The question is at which pressure the Fermi velocity of Re (hcp) reaches 5.905 ×10⁵ m/s, within 0.010 ×10⁵ m/s, and r2SCAN calculations in VASP 6.6.1 are used to find it. Runs are only possible at 0, 5, 10 and 15 GPa, so the answer has to come from one of those settings.

Starting at 0 GPa, the calculation yields 5.713 ×10⁵ m/s. The first run used the setting at the very end of the range, and its result was too low, so the search continued with the settings on the only side left, beginning with 10 GPa. It gave 5.901 ×10⁵ m/s. This is close enough to the target of 5.905 ×10⁵ m/s, and the search ends after two runs.